# Determination of the share of Ta replaced by Nb at which TaCr2 (P6_3/mmc) attains a specified density

The density of TaCr2 (P6_3/mmc) is to be brought to 11.15 g/cm³, within 0.20 g/cm³, by adjusting the share of Ta replaced by Nb. Each run is a PBEsol calculation in the unnamed plane-wave code. Only the settings 0, 25, 50, 75 and 100 % may be used for the runs.

The first calculation, at 0 %, yields 11.72 g/cm³. At the extreme setting used first, the value was too high. This leaves only the settings on one side to be tried. The run at 50 % gives 9.88 g/cm³. From the last two runs, a linear estimate puts the target at about 15 %. At 25 %, the nearest setting to this, the result is 10.80 g/cm³. Settings 0 % and 25 %, which are neighbours, give results either side of 11.15 g/cm³, and neither lies within the tolerance, so no setting is found. The closest result is that of 25 %, namely 10.80 g/cm³. A straight-line estimate puts the target at about 15 %.

The runs described above are listed below in the order in which they were carried out.

```
share replaced (%)  density (g/cm³)
0                             11.72
50                             9.88
25                            10.80
```